Finding which of the 9 point defects in crystals that contain osmium has a change in volume per atom of 1.946 %, within 0.100 %, meant calculating the candidates one after the other, which I did with PET-MAD-S 1.6 in UPET. Earlier calculations give the distance to the site's neighbours for every candidate, and I have collected these in the following table.

| candidate | crystal structure | defect | mean distance to neighbours (Å) |
|---|---|---|---|
| Os3Sn15O14 | Cm | F-doped, cell of 32 atoms | 2.26 |
| LiCuOs2O6 | R32 | Sn-doped, cell of 40 atoms | 2.06 |
| OsO2 | P4_2/mnm | Ta-doped, cell of 24 atoms | 2.00 |
| OsSe2 | Pa-3 | S-doped, cell of 24 atoms | 2.45 |
| Ba2LiOsO6 | Fm-3m | W-doped, cell of 40 atoms | 1.93 |
| OsAsP | Pmn2_1 | S-doped, cell of 24 atoms | 2.41 |
| AlOs2W | Heusler | Ge-doped, cell of 32 atoms | 2.65 |
| CsOs2O6 | Fd-3m | Ba-doped, cell of 36 atoms | 2.96 |
| ScOs2 | P6_3/mmc | Mg-doped, cell of 36 atoms | 3.07 |

Earlier results for point defects in crystals that contain osmium show that those with a larger distance to the site's neighbours mostly have a smaller change in volume per atom, and I used this to guide the choice.

My first choice was Sn-doped LiCuOs2O6, and its change in volume per atom turned out to be 1.844 %.

The value fell short, so I went on to Ta-doped OsO2, whose distance to the site's neighbours of 2.00 Å is smaller. It came out at 1.918 %.

This is therefore the crystal the search was meant to find, reached after two runs.